## What biaxial strain in the (010) plane gives ScAlN2 (C2/m) the band gap we want?

The aim is to find the biaxial strain in the (010) plane that gives ScAlN2 (C2/m) a band gap of 0.750 eV, within 0.002 eV. This is worked out with a series of calculations using vdW-DF-cx in SIESTA 5.4.2. These calculations start from structures that had already been relaxed with another method, PBE. Runs are possible at -1.6, -0.8, 0, +0.8 and +1.6 %, and at no other settings.

The search opens at 0 %, with a result of 0.738 eV. It is too low so far, but one run alone cannot tell us which way to move. A second run at -0.8 % gives 0.712 eV. Moving that way took the value away from the target. On the other side, at +1.6 %, the run gives 0.755 eV. The results at 0 % and +1.6 % fall on either side of the target, so we try +0.8 %, between the two. It gives 0.749 eV. At +0.8 % the value is 0.749 eV, close enough to 0.750 eV. The search took four runs. Interpolated between the runs, the precise point for 0.750 eV lies near +0.933 %.